**Finding the share of Mg replaced by Cd that sets the elastic constant C12 of PrMg3 (Fm-3m)**

We look for the share of Mg replaced by Cd that brings the elastic constant C12 of PrMg3 (Fm-3m) to 28.1 GPa. A deviation of 0.5 GPa is allowed. The method is MACE-MPA-0, in MACE. The available settings are 0, 33.3, 66.7 and 100 %, and no others.

Start at 100 %. The result is 39.7 GPa. The first run sat at an end of the range. Its value was too high. So only the settings on one side are left. We try 66.7 % next and get 34.8 GPa. Draw a straight line through the last two results. It meets the target near 21 %. So the next run is at 33.3 %, which gives 28.4 GPa. The value lies within the tolerance, so we stop.